Target: a mean nearest-neighbour distance of 3.26 Å for YAl3 (Cu3Au type), within 0.01 Å. Calculations with PET-MAD-S 1.6 in UPET search over share of Al replaced by In. Available settings for runs: 0, 16.7, 66.7, 83.3 and 100 %, and none in between.

A first calculation at 83.3 % yields 3.21 Å. That is too low, and one run does not show which way to go. A second run at 100 % gives 3.26 Å. That is close enough to 3.26 Å, within tolerance, so no further run is made.